Goal: among 9 elemental crystals, one with a shear modulus of 56.8 GPa, within 2.0 GPa. Candidates run one by one with vdW-DF-cx in SIESTA. The table gives the mean nearest-neighbour distance of each candidate, taken from earlier calculations.

| candidate | structure | mean nearest-neighbour distance (Å) |
|---|---|---|
| Si | Pm-3m | 2.541 |
| Cu | fcc | 2.532 |
| Au | fcc | 2.899 |
| Ge | P4_32_12 | 2.529 |
| Sn | Pm-3m | 3.068 |
| S | Pm-3m | 2.574 |
| Au | bcc | 2.833 |
| Sn | P6_3/mmc | 2.853 |
| W | bcc | 2.743 |

For elemental crystals, earlier results link a larger mean nearest-neighbour distance mostly to a lower shear modulus, which guides the next choice.

1. Beginning with Sn (P6_3/mmc), the result is 21.5 GPa.
2. The result is too low, so W follows, its mean nearest-neighbour distance smaller at 2.743 Å. Result 159.6 GPa.
3. By a straight line through the last two points, the target lies near 2.825 Å in mean nearest-neighbour distance. Au (bcc) (2.833 Å) is nearest and gives 23.3 GPa.

The search ended without a match after three runs. From the results so far and the search rule, the wanted crystal should have a mean nearest-neighbour distance between 2.743 Å and 2.833 Å, but no untried candidate falls in that range. The closest result was that of Au (bcc), at 23.3 GPa.